For AlAgS2 (I-42d), the mean nearest-neighbour distance should be 2.3186 Å, within 0.0010 Å. Which pressure gives this? HSE06 calculations in VASP 6.6.1 are used to find out. Runs are possible only at 0, 1, 2 and 3 GPa.

We begin at 0 GPa and get 2.3382 Å. The current value is too high. Physics tells us that pressure usually brings the atoms closer together. This points to 2 GPa, which gives 2.3185 Å. This is within the tolerance of the target value. We stop here after two runs. To hit 2.3186 Å exactly, interpolation suggests a setting of about 1.99 GPa.